Finding the strain along [111] under uniaxial stress at which MgO (rock salt) reaches a target minimum direct gap

The task is to find the strain along [111] under uniaxial stress at which MgO (rock salt) has a minimum direct gap of 4.61 eV, to within 0.01 eV. Each run uses PBEsol in Elk. Before these calculations, all structures were relaxed with a different method, r2SCAN. Runs can only be done at 0, +0.75, +1.5 and +2.25 %. Nothing in between is available.

The first run, at 0 %, gives 4.76 eV. With the first run at an extreme setting giving too high a value, there was only one way to go, and +0.75 % was run next, giving 4.69 eV.

Joining the last two results by a straight line gives about +1.61 % for the target. At +1.5 %, the nearest setting, the result is 4.61 eV. That is close enough to the target of 4.61 eV, so the search stops here after three runs.

The following table summarizes every run so far, in chronological order.

| strain (%) | minimum direct gap (eV) |
|---|---|
| 0 | 4.76 |
| 0.75 | 4.69 |
| 1.5 | 4.61 |